## Matching a target maximum zone-centre phonon frequency without LO shift among crystals that contain manganese

Among 11 crystals that contain manganese, one with a maximum zone-centre phonon frequency without LO shift of 201 cm⁻¹, within 20 cm⁻¹, was sought. Candidates were calculated one after another with MACE-MPA-0, using MACE 0.3.16. The following table lists the bulk modulus of every candidate, as obtained in earlier calculations.

```
candidate	structure	bulk modulus (GPa)
MnFe7Ni5Pt	P4mm	174.47
V2MnCoP2	R3m	215.46
ZrMnO3	R3c	162.12
Mn4AlGaB4	Cmmm	210.64
MnFeNi5Pd	Amm2	190.08
Mn3CdSe4	P3m1	42.10
Mn3Zn2Al	P4/mmm	119.68
V2MnCo	P4/mmm	197.92
NaMn2InTe4	I-42m	31.39
Mn2Au3Ir3	P-4m2	183.91
Mn2GaCo4Sn	R-3m	164.68
```

Earlier results for crystals that contain manganese showed that those with a higher bulk modulus mostly had a higher maximum zone-centre phonon frequency without LO shift, and this guided the choice of candidates.

The calculation for Mn2GaCo4Sn, the starting candidate, gave 238 cm⁻¹. Since the value exceeded the target, the next candidate was ZrMnO3, with a lower bulk modulus of 162.12 GPa. Its result was 691 cm⁻¹. For ZrMnO3, the result departed from the target in spite of its bulk modulus, so the rule of thumb did not fully hold. A candidate with a lower bulk modulus was needed because the result was too high. Mn3CdSe4, with 42.10 GPa, gave 201 cm⁻¹. This was the crystal sought, and the search ended after three runs.